Which of 12 crystals of space group R-3m has a volume per atom of 28.9 Å³, within 0.8 Å³? The volume per atom is calculated with PBE in SIESTA, one candidate at a time.

The table below gives the known mean atomic mass of every candidate.

\begin{tabular}{lr}
\hline
candidate & mean atomic mass (u) \\
\hline
Zr4MoN5 & 53.09 \\
Pb2SeS & 131.36 \\
CaSi2 & 32.08 \\
FeCo & 57.39 \\
SrZn3O4 & 43.47 \\
Ni3PtSi8 & 49.65 \\
RhAgO2 & 60.69 \\
CuAuO2 & 73.13 \\
CaHgI2F2 & 88.74 \\
SnPb & 162.95 \\
Na4AsF & 30.98 \\
Sr2N & 63.08 \\
\hline
\end{tabular}

Among crystals of space group R-3m, a higher mean atomic mass has mostly gone with a larger volume per atom in earlier results, and the search uses this as a guide.

1. Starting with FeCo, the result is 11.4 Å³.
2. The value is too low, so we turn to SnPb, whose mean atomic mass is higher at 162.95 u. Its result is 31.0 Å³.
3. Being above the target, this calls for a lower mean atomic mass. Pb2SeS, at 131.36 u, gives 29.1 Å³.

This result lies within the tolerance, so this crystal is the one looked for.